The density of crystals that contain cobalt and the search for a target value

The aim was to find, among 9 crystals that contain cobalt, a crystal with a density of 9.296 g/cm³ within 0.100 g/cm³. Calculations used PBE in GPAW 26.7.0, one candidate after another. The table lists the mean atomic mass of each candidate, which was already known.

| candidate | structure | mean atomic mass (u) |
|---|---|---|
| Co2Ir | C2/c | 103.4 |
| Fe2CoNi | Cmmm | 57.3 |
| MnCoCuPb | F-43m | 96.2 |
| TiTaNb2Co8 | P3m1 | 73.8 |
| TiTa2Co9 | Cmmm | 78.3 |
| CoRuSiGe | P4mm | 65.2 |
| AlGa3Co4 | Im-3m | 59.0 |
| Fe4Co3Ni | Im-3m | 57.4 |
| Al2Co | P2/m | 37.6 |

We guided the choice by a trend seen in earlier results for crystals that contain cobalt. Those with a higher mean atomic mass mostly show a higher density. We began with Fe4Co3Ni, which gives 8.222 g/cm³. The value is too low. The next candidate, CoRuSiGe, has a higher mean atomic mass of 65.2 u and gives 8.567 g/cm³. A straight line through the last two results points to a mean atomic mass near 81.7 u. The nearest candidate left is TiTa2Co9 (78.3 u), and it gives 10.965 g/cm³. A linear estimate places the target near a mean atomic mass of 69.2 u. The closest remaining candidate is TiTaNb2Co8, with 73.8 u, which gives 9.706 g/cm³. The search ends here with no result. The mean atomic mass sought lies between 65.2 u and 73.8 u, as follows from the computed values and the search rule. None of the uncomputed candidates falls in this window. The closest result remains that of TiTaNb2Co8, at 9.706 g/cm³, against a target of 9.296 g/cm³.